# Which of the crystals that contain iodine reaches the wanted effective hole mass?

We calculate the effective hole mass of 10 crystals that contain iodine one by one with optB88-vdW in SIESTA until one reaches 0.09 mₑ within 0.02 mₑ.

The table shows the minimum direct gap of every candidate, taken from earlier calculations.

```
candidate  structure  minimum direct gap (eV)
HfIN            R-3m                    2.120
YIO           P4/nmm                    3.644
RbPbI2Br        Pmmm                    2.328
SnPb3I8         P3m1                    2.064
KI         rock salt                    4.127
Sc2Te2ICl       P3m1                    1.415
CsGeI2Br        Pmm2                    0.731
InTeI         P2_1/c                    0.913
Ca3SnI8         P3m1                    2.358
LaIO          P4/nmm                    3.176
```

The search relies on earlier results for crystals that contain iodine, in which a larger minimum direct gap mostly comes with a larger effective hole mass.

First we calculate HfIN and obtain 0.57 mₑ. We are above the target and move to a smaller minimum direct gap: Sc2Te2ICl, at 1.415 eV, yields 0.66 mₑ. This time the rule of thumb fails: Sc2Te2ICl moves the result away from the target. We keep in mind that minimum direct gap is not all that counts and go on. We are above the target and move to a smaller minimum direct gap: CsGeI2Br, at 0.731 eV, yields 0.10 mₑ. With this result the crystal matches 0.09 mₑ, and the search stops after three runs.